Here we search for the biaxial strain in the (110) plane that gives Sn (diamond) a density of 5.82 g/cm³, within 0.01 g/cm³, using LDA in SIESTA. Only the settings -1, -0.5, 0, +0.5 and +1 % are available for runs.

The first run, at 0 %, gives 5.75 g/cm³. So far the result is too low. We know that stretching a crystal usually lowers its density, so we move to −0.5 % and get 5.79 g/cm³. A straight line through the last two runs reaches the target at about −0.88 %. The nearest available setting is −1 %, which gives 5.82 g/cm³. This meets the target within the tolerance, and the search ends.